Among 13 crystals that contain aluminium, a crystal with a formation energy within 0.05 eV/atom of -0.28 eV/atom is sought. Each candidate is calculated in turn with PBEsol, using the unnamed code. The volume per atom of each candidate, known from earlier calculations, is listed below.

| candidate | structure | volume per atom (Å³) |
|---|---|---|
| Ti2Al2Cu2PtIr | P-4m2 | 13.9 |
| Nb3AlC2 | P6_3/mmc | 13.2 |
| Y3AlInN5 | Imm2 | 13.0 |
| Al4CuAg | Cmme | 15.9 |
| AlN | wurtzite | 10.5 |
| Al4SbPS3 | P-6m2 | 20.5 |
| Al3Sb | I4/mmm | 19.3 |
| AlMo | R-3m | 15.3 |
| Zr3Al3PdIr2 | P-62m | 17.1 |
| AlGa2InAs4 | Amm2 | 24.0 |
| Al2In4As3P3 | Cm | 24.9 |
| Al2Se3 | Immm | 21.0 |
| ZrTa3Al2C2 | P3m1 | 14.7 |

Earlier results for crystals that contain aluminium show that those with a larger volume per atom mostly have a higher formation energy. This trend guides the choice of candidates. The first candidate is Nb3AlC2, with a formation energy of -0.64 eV/atom. This is too low, so a crystal with a larger volume per atom is next: Zr3Al3PdIr2, with a volume per atom of 17.1 Å³. It gives -0.89 eV/atom. Against the rule of thumb, the value for Zr3Al3PdIr2 departs from the target. The volume per atom is therefore only a partial guide, and the search continues. Being below the target, this calls for a larger volume per atom. AlGa2InAs4, at 24.0 Å³, gives -0.30 eV/atom. The crystal matches the target value -0.28 eV/atom within the tolerance, which ends the search.